Which of the point defects in crystals that contain aluminium has the wanted maximum gap near the Fermi level?

In this exercise, the maximum gap near the Fermi level of 13 point defects in crystals that contain aluminium is calculated one at a time with PBE+D3(BJ) in VASP until one comes within 0.2 eV of 4.6 eV. Earlier calculations give the distance to the site's neighbours of each candidate, listed in the table below.

```
candidate       crystal structure                                              defect  mean distance to neighbours (Å)
Al2Se2BrCl                   Pmm2   6.25% Sb, −1.2% biaxial strain in the (001) plane                             2.68
Al3AsP2                      P3m1                          Sb-doped, cell of 48 atoms                             2.57
AlClO                        Pmmn                           N-doped, cell of 24 atoms                             1.96
Al3NO3                       R-3m                          Ge-doped, cell of 28 atoms                             2.25
MgAl2SiO6                   P-3m1                          Au-doped, cell of 40 atoms                             2.22
AlAsSe2S2                     P-4                          Sb-doped, cell of 24 atoms                             2.47
AlHO2                      Cmc2_1   12.5% Si, +0.8% biaxial strain in the (010) plane                             1.84
Al3Tl3TeSe5                    Cm                          Ge-doped, cell of 36 atoms                             2.71
AlInO3                        R3m                                             4.76% N                             1.91
AlBPN                       P-6m2  8.33% Ti, +1.5% biaxial strain in the (0001) plane                             1.90
InAlN2                       P3m1                           C-doped, cell of 48 atoms                             2.22
AlN                     rock salt                           C-doped, cell of 32 atoms                             2.02
Al2Cu2Bi2S3Cl8             P6_3/m                          Sb-doped, cell of 34 atoms                             2.61
```

The choice is guided by earlier results for point defects in crystals that contain aluminium, where a smaller maximum gap near the Fermi level is mostly found together with a larger distance to the site's neighbours.

The first candidate is Sb-doped Al3AsP2, with a maximum gap near the Fermi level of 1.3 eV.

With the value below the target, N-doped AlClO is chosen for its smaller distance to the site's neighbours of 1.96 Å. It yields 4.7 eV.

This crystal matches the target of 4.6 eV within the tolerance, so it is the one we were looking for.